**Matching a prescribed minimum direct gap within a set of crystals that contain nitrogen**

One at a time, 12 crystals that contain nitrogen are calculated with PBE0@PBE in GPAW until one gives a minimum direct gap of 8.61 eV within 0.20 eV. The structures used here come from relaxations with PBEsol. Known values of mean atomic mass for all candidates are given in the following table.

| candidate | structure | mean atomic mass (u) |
|---|---|---|
| Zn3WN4 | Pmn2_1 | 54.50 |
| Al2GaN3 | P3m1 | 27.62 |
| Sn3N4 | P6_3/m | 58.88 |
| AlN | zinc blende | 20.49 |
| Al2Ga3InN6 | Cm | 38.50 |
| AlNO4 | P2_1 | 17.50 |
| AlIn4BN6 | P3m1 | 48.43 |
| Ca3PN | Pm-3m | 33.04 |
| Ge2CN4 | Aea2 | 30.47 |
| La8Se3N4O3 | Pm | 80.68 |
| Zr3N4 | I-43d | 47.10 |
| Al3Ga5N8 | Cm | 33.85 |

Guided by earlier results for crystals that contain nitrogen, in which a higher mean atomic mass mostly accompanies a smaller minimum direct gap, the search picks candidates accordingly. The calculation for Al2Ga3InN6 comes first and returns 3.68 eV. Next is AlN, whose mean atomic mass of 20.49 u is lower. Its result is 6.14 eV. Since the value is too low, AlNO4 is tried next, having a lower mean atomic mass of 17.50 u. It yields 8.52 eV. Since this agrees with the target of 8.61 eV, the search ends with this crystal.